On the share of Te replaced by S required for a given lattice parameter c of Sb4Te3Se3 (C2/m)

For Sb4Te3Se3 (C2/m), the share of Te replaced by S is sought at which the lattice parameter c comes to 6.9518 Å, within 0.0200 Å. Each run is a calculation with PBE+D3(BJ) in VASP 6.6.1. The set of settings at which calculations were possible is limited to 0, 33.3, 66.7 and 100 %.

At 100 %, the initial run yields 6.8255 Å. A value that is too low at an extreme setting leaves only one direction open. Accordingly, 66.7 % was examined next, and it gave 6.9433 Å. This value meets the target of 6.9518 Å within the tolerance, so no further runs are required.